**On the pressure required for a given density in Mg2Ge (antifluorite)**

The question addressed here is what pressure gives Mg2Ge (antifluorite) a density of 3.27 g/cm³, allowing a deviation of 0.02 g/cm³. It is answered by calculations with r2SCAN in the unnamed plane-wave code. Only the following settings can be computed: -2, -1, 0, 0.3, 0.7, 1.5, 3, 5 and 7.5 GPa.

The search begins at 0 GPa, where the result is 3.12 g/cm³. The result up to this point is too low. Given that pressure raises the density, the setting 0.3 GPa is taken next, and it gives 3.14 g/cm³. Continuing beyond the last setting to 0.7 GPa gives 3.16 g/cm³, as the previous step had not gone far enough. A linear estimate from the last two results places the target near 2.90 GPa, so the next run is made at 3 GPa, yielding 3.28 g/cm³. The value 3.28 g/cm³ obtained at 3 GPa satisfies the target, so no further runs are required.

The table below lists each run described above, in the sequence in which it was performed.

```
pressure (GPa)  density (g/cm³)
0                          3.12
0.3                        3.14
0.7                        3.16
3                          3.28
```